Among 12 crystals of four elements, we looked for one with an effective electron mass of 0.415 mₑ, allowing 0.020 mₑ, and evaluated the candidates one by one with r2SCAN in VASP 6.6.1.

The table below lists the band gap of each candidate, as known from earlier calculations.

| candidate | structure | band gap (eV) |
|---|---|---|
| CsPbBr2Cl | P4/mmm | 2.1 |
| ZnWPb2O6 | Fm-3m | 3.0 |
| YGaIn4N6 | Cm | 1.0 |
| ZnBeSn2As4 | I-4 | 0.8 |
| KYHf2O6 | P4/mmm | 3.7 |
| LaGa2BiO6 | I-42m | 2.9 |
| HfGeSn2As4 | Cm | 0.5 |
| Lu4Cu4Se7S | Imm2 | 1.5 |
| Ba4ZrHf3S12 | P-1 | 1.5 |
| Sc3Al2InN6 | Amm2 | 1.8 |
| SnPb2Te2Se | Cm | 0.7 |
| HfSi3Ge2N8 | Pm | 3.1 |

Earlier results for crystals of four elements show that those with a larger band gap mostly have a larger effective electron mass, which guides the choice among these candidates.

We started with Lu4Cu4Se7S, which gives 0.274 mₑ. As this falls short of the target, we moved to Sc3Al2InN6, a crystal with a larger band gap (1.8 eV), which gives 0.351 mₑ. The last two results, taken on a straight line, call for a band gap near 2.0 eV, and the best match remaining, CsPbBr2Cl with 2.1 eV, gives 0.230 mₑ. The result for CsPbBr2Cl moved away from the target, against the rule of thumb, so the band gap is clearly not all that counts. We continued the search nonetheless. Since the result is too low, we chose LaGa2BiO6, whose band gap is larger at 2.9 eV, and obtained 0.368 mₑ. A linear estimate from the last two results points to a band gap of about 3.2 eV. Among those left, HfSi3Ge2N8 (3.1 eV) is closest, with a result of 0.408 mₑ. The target, 0.415 mₑ, is thus matched within the tolerance, and the search ends with this crystal after five runs.